Target: an ionisation energy of 6.21 eV (within 0.02 eV) for HfSn2SeS5 (single layer). The biaxial strain in its plane is varied and each setting is calculated with PBEsol in GPAW 26.7.0. The entries for this crystal cover -2.4, -1.2, 0, +1.2 and +2.4 % and no other settings.

A first calculation at 0 % yields 6.10 eV. The value is below the target. With one point the direction is unknown, so the next run is at +2.4 %, giving 6.29 eV. By linear estimate from the last two runs, the target lies near +1.4 %. The run at +1.2 %, the closest setting available, gives 6.20 eV. With this run the target of 6.21 eV is reached within the tolerance, after three runs in all.